Using CP2K 2026.2 with LDA, we determined which pressure brings the mean nearest-neighbour distance of GaIn4Sb4As (R-3m) to 2.8566 Å, allowing a deviation of 0.0010 Å. Runs are available at 0, 0.5, 1 and 2 GPa and at no other settings.

A calculation at 0.5 GPa gives a value of 2.8752 Å. Because pressure usually brings the atoms closer together, a result that is too high points towards 2 GPa. The calculation at that setting gives 2.8559 Å. As this falls within the tolerance, the search stops, having taken two runs in total. Interpolated between the calculated settings, the exact value 2.8566 Å lies at approximately 1.946 GPa.